Among 12 crystals that contain silicon, we look for one with an estimated Vickers hardness of 5.6 GPa within 1.0 GPa. The estimated Vickers hardness is calculated for one candidate at a time with PBEsol in Quantum ESPRESSO 7.5.

The table below gives the formation energy of each candidate. All values come from earlier calculations.

| candidate | structure | formation energy (eV/atom) |
|---|---|---|
| Si3Sn | Fmm2 | 0.192 |
| SiC | P6_3mc | -0.279 |
| SiC | zinc blende | -0.273 |
| SiGe | P-6m2 | 0.024 |
| SiSn | Imm2 | 0.148 |
| SiGe2Sn3 | P3m1 | 0.123 |
| SiGe3 | P-4m2 | 0.010 |
| SiGe2C | P-4m2 | 0.492 |
| SiSn | wurtzite | 0.151 |
| GeSiC2 | P-4m2 | 0.053 |
| Si4SnC5 | P3m1 | 0.044 |
| SiGe | zinc blende | 0.017 |

We rely on a trend found in earlier results for crystals that contain silicon. A higher formation energy there mostly comes with a lower estimated Vickers hardness. This trend informs which candidate to try. Candidate 1 is Si4SnC5. Its estimated Vickers hardness is 22.8 GPa. This result is too high, so the next candidate should have a higher formation energy. It is Si3Sn, with a formation energy of 0.192 eV/atom, and gives 5.2 GPa. This value is within the tolerance. The search ends with this crystal, after two runs.